Which of 8 crystals that contain chromium has a degree of spin polarisation near the Fermi level of 52.13 %, within 3.00 %? The degree of spin polarisation near the Fermi level was calculated with PBEsol in VASP, one candidate at a time.

Previous calculations already provide the volume per atom for all candidates. They are collected in the table.

| candidate | structure | volume per atom (Å³) |
|---|---|---|
| MnCrF4 | Cmmm | 12.5 |
| Cs2CrCl4 | I4/mmm | 29.8 |
| Ca2TiCrO6 | P4/mmm | 10.9 |
| CrNi | CsCl type | 11.4 |
| CrMoCN | P3m1 | 9.0 |
| CrSbO3 | P4mm | 11.6 |
| CrCoSb4 | P2/m | 20.4 |
| MgCrO2 | R-3m | 9.0 |

Among crystals that contain chromium, a larger volume per atom has mostly gone with a higher degree of spin polarisation near the Fermi level in earlier results, and the search uses this.

The first candidate is CrSbO3, whose degree of spin polarisation near the Fermi level comes out at 87.10 %.

That is too high, so a crystal with a smaller volume per atom comes next: CrMoCN, with a volume per atom of 9.0 Å³. It gives 49.27 %.

This crystal meets the target of 52.13 % and is the one we wanted. The search took two runs.